Screening crystals of two elements for a target transverse speed of sound

Among 11 crystals of two elements, a crystal with a transverse speed of sound of 5.0 km/s, within 0.2 km/s, was sought. Candidates were calculated one after another with PBE in Quantum ESPRESSO.

The table below lists the mean nearest-neighbour distance of the candidates, as obtained in earlier calculations.

\begin{tabular}{lr}
\hline
candidate & mean nearest-neighbour distance (Å) \\
\hline
InSb (zinc blende) & 2.87 \\
AlN (rock salt) & 2.04 \\
InN (rock salt) & 2.35 \\
TiO2 (P4\_2/mnm) & 1.96 \\
SnO2 (rutile) & 2.09 \\
SnC7 (P-43m) & 1.72 \\
In2Cd (antifluorite) & 3.03 \\
SrTe (rock salt) & 3.36 \\
LaBi (rock salt) & 3.33 \\
BP (zinc blende) & 1.97 \\
MgTe (zinc blende) & 2.82 \\
\hline
\end{tabular}

In selecting candidates, I relied on the trend found earlier for crystals of two elements: those with a larger mean nearest-neighbour distance mostly showed a lower transverse speed of sound. First, LaBi was calculated, with a result of 1.8 km/s. As the result lay below the target, InN was taken next for its smaller mean nearest-neighbour distance of 2.35 Å, and it gave 3.4 km/s. The value fell short of the target, and TiO2, whose mean nearest-neighbour distance of 1.96 Å was smaller, was calculated next. It gave 5.1 km/s. This crystal met the target within the tolerance, which concluded the search after three runs.